**Tuning the minimum direct gap of YAl2GaN4 (C2/m) by strain along [100] under uniaxial stress**

The aim is to find the strain along [100] under uniaxial stress at which YAl2GaN4 (C2/m) has a minimum direct gap of 1.940 eV to within 0.006 eV. Each run is an LDA calculation in CP2K 2026.2. The accessible settings are limited to -1, -0.5, 0, +0.5 and +1 %.

At +1 %, the first calculation yields 1.814 eV. Since the first run, at the extreme setting, came out too low, the search can only move in one direction. +0.5 % comes next and gives 1.847 eV. A straight line through the two latest results crosses the target at roughly −0.91 %. With −1 % as the nearest available setting, the run gives 1.943 eV. The tolerance is met, and the search concludes.

Below is a list of all runs, from first to last.

| strain (%) | minimum direct gap (eV) |
|---|---|
| 1 | 1.814 |
| 0.5 | 1.847 |
| −1 | 1.943 |